Goal: find which of 15 carbon vacancies in crystals that contain carbon has a defect formation energy of 2.6 eV, within 0.1 eV. The defect formation energy is calculated for one candidate at a time with MACE-MPA-0 in MACE. Each candidate and its maximum shift of a host atom, computed earlier:

| candidate | crystal structure | defect | max. shift of a host atom (Å) |
|---|---|---|---|
| Hf2TiC2N | I4mm | C vacancy (next to 5 Hf and 1 Ti), cell of 29 atoms | 0.18 |
| HfTi2MoC4 | P2/m | C vacancy (next to 1 Hf, 2 Mo and 3 Ti), cell of 31 atoms | 0.16 |
| NbGaC2 | P6_3mc | C vacancy (next to 3 Ga and 1 Nb), cell of 31 atoms | 0.25 |
| Ti2InC | P6_3/mmc | C vacancy, cell of 31 atoms | 0.07 |
| HfTaC2 | R-3m | C vacancy, cell of 27 atoms | 0.09 |
| TaSiC2 | P3m1 | C vacancy (site 2 of 6), cell of 35 atoms | 0.13 |
| Ti2C | Fd-3m | C vacancy, cell of 23 atoms | 0.06 |
| Zr2Al4C5 | R-3m | C vacancy (next to 3 Al and 3 Zr), cell of 43 atoms | 0.15 |
| Si7Ge2C3 | Cm | C vacancy (site 2 of 3), cell of 35 atoms | 0.41 |
| HfTiCN | I-4m2 | C vacancy (next to 2 Hf and 4 Ti), cell of 31 atoms | 0.11 |
| Ge5C | P-62m | C vacancy, cell of 35 atoms | 0.46 |
| Ti7TaC4 | R3m | C vacancy (next to 6 Ti), cell of 23 atoms | 0.05 |
| VSi3C4 | P3m1 | C vacancy (site 2 of 4), cell of 31 atoms | 0.27 |
| ZrHf3CN3 | I4mm | C vacancy, cell of 31 atoms | 0.05 |
| TiC | rock salt | C vacancy, cell of 31 atoms | 0.11 |

The choice follows earlier results for carbon vacancies in crystals that contain carbon: those with a larger maximum shift of a host atom mostly have a lower defect formation energy. Starting with the C vacancy in Zr2Al4C5: 0.7 eV. Since the value is too low, the C vacancy in Ti7TaC4 is tried next for its smaller maximum shift of a host atom of 0.05 Å. It gives 2.6 eV. Found after two runs: this crystal is within the tolerance of the target value.